At which strain along [001] under uniaxial stress does the mean nearest-neighbour distance of Ge4TeSeS2 (Cm) come to 2.5748 Å, within 0.0002 Å? We settle this by calculations with PET-OMAD-S in UPET. Calculations are available only at the following settings: -1.5, 0, +1.5 and +3 %.

A first calculation at 0 % yields 2.5649 Å. With the result too low, we can rely on a simple physical fact: stretching a crystal usually moves its atoms apart. The setting that this suggests next is +3 %, and it gives 2.5753 Å. Since the results at 0 % and +3 % bracket the target, the next run is at +1.5 %, in between, and it yields 2.5742 Å. No available setting reaches the target of 2.5748 Å within the tolerance. The neighbouring settings +1.5 % and +3 % give results on either side of the target, but both fall outside it. The closest is +3 %, with 2.5753 Å. A straight line between the two results would reach the target at about +2.3 %.